Maximum zone-centre phonon frequency without LO shift among crystals of three elements

The aim is to identify, among 12 crystals of three elements, a crystal whose maximum zone-centre phonon frequency without LO shift is 277 cm⁻¹ within 20 cm⁻¹. Calculations with PET-MAD-S 1.6 in UPET 0.3.1 are performed on one candidate at a time. Each candidate's mean atomic mass has been determined previously and is shown below.

| candidate | mean atomic mass (u) |
|---|---|
| Lu4As3P (Pm-3m) | 119.5 |
| Ba2AuP (Heusler) | 125.7 |
| Sn5PbC6 (P3m1) | 72.7 |
| Cu2BrCl (Amm2) | 60.6 |
| TiWO5 (Pmn2_1) | 44.5 |
| Hf2TaC3 (Immm) | 95.7 |
| LaPtSb (P-6m2) | 151.9 |
| YAlN2 (C2/m) | 36.0 |
| Si2GeSb4 (P2_1/m) | 88.0 |
| CuAu2Sb2 (I4/mmm) | 140.2 |
| Al2PN (Cm) | 24.7 |
| SnPb2Se3 (Immm) | 128.3 |

In crystals of three elements, a higher mean atomic mass has usually been associated with a lower maximum zone-centre phonon frequency without LO shift. This observation, limited to crystals of three elements, guides the order in which candidates are examined.

The initial candidate, Sn5PbC6, gives a value of 633 cm⁻¹. The value lies above the target. The next candidate is therefore Ba2AuP, with a higher mean atomic mass of 125.7 u, and its calculation yields 142 cm⁻¹. Joining the last two results by a straight line indicates a mean atomic mass of roughly 111.1 u for the target. The nearest remaining candidate is Lu4As3P (119.5 u), which gives 247 cm⁻¹. The value lies below the target. The next candidate is therefore Hf2TaC3, with a lower mean atomic mass of 95.7 u, and its calculation yields 608 cm⁻¹. The search ended without a match. The results obtained and the rule that guided the search indicate that the sought crystal would have a mean atomic mass between 95.7 u and 119.5 u, yet none of the remaining candidates falls within that range. The closest result was that of Lu4As3P, at 247 cm⁻¹.